The search concerns 16 crystals that contain strontium, of which one with a formation energy of -3.05 eV/atom (within 0.10 eV/atom) is wanted. Each formation energy is calculated separately with revPBE in SIESTA.

Known values of the mean atomic mass are given for all candidates in the following table.

| candidate | mean atomic mass (u) |
|---|---|
| Sr2TiSnO6 (Fm-3m) | 43.8 |
| Sr3Mo2O7 (I4/mmm) | 47.2 |
| BaSrRu2O6 (Imm2) | 52.3 |
| Sr3Ca (Cu3Au type) | 75.7 |
| Sr2MnCoO5 (P4/mmm) | 41.0 |
| Sr2VO4 (I4/mmm) | 41.5 |
| BaSrO2 (P4/mmm) | 64.2 |
| SrTiO3 (P6_3/mmc) | 36.7 |
| Sr2HfTiO6 (P4/mmm) | 49.8 |
| BaSrVSbO6 (Pm) | 49.4 |
| SrYCo4C4 (F222) | 46.0 |
| Sr2ZrHfN4 (C2/m) | 62.6 |
| SrCaTi2O6 (Cmcm) | 31.9 |
| SrTaZnO4 (I4mm) | 56.8 |
| Sr2ZrSnO6 (P4/mmm) | 48.1 |
| SrTiO3 (I4/mcm) | 36.7 |

For crystals that contain strontium, a higher mean atomic mass has mostly been found together with a higher formation energy. The next candidate is chosen on this basis.

1. The first candidate is SrYCo4C4, for which a formation energy of -0.07 eV/atom is obtained.
2. Too high a value is obtained, so the search moves to a lower mean atomic mass. For SrTiO3 (P6_3/mmc), with 36.7 u, the result is -3.10 eV/atom.

With this result, the search is concluded. This crystal meets the target.